## The electron affinity of ZnO (zinc blende) as a function of thickness of a film with (110) faces: search for the target value

For ZnO (zinc blende), the thickness of a film with (110) faces giving an electron affinity of 4.5 eV within 0.1 eV is located with PBE0@PBE calculations in GPAW 26.7.0. Prior to these calculations, the structures had been relaxed with PBE. Results can be obtained at 4.9, 6.5, 8.2 and 9.8 Å and at no intermediate or additional settings.

The first run, at 6.5 Å, gives 4.2 eV. Since the result is too low and one run does not show the direction, 4.9 Å is tried next. The result is 3.9 eV. The direction was wrong. A run on the other side, at 9.8 Å, gives 4.5 eV. This is within the tolerance, and the search ends.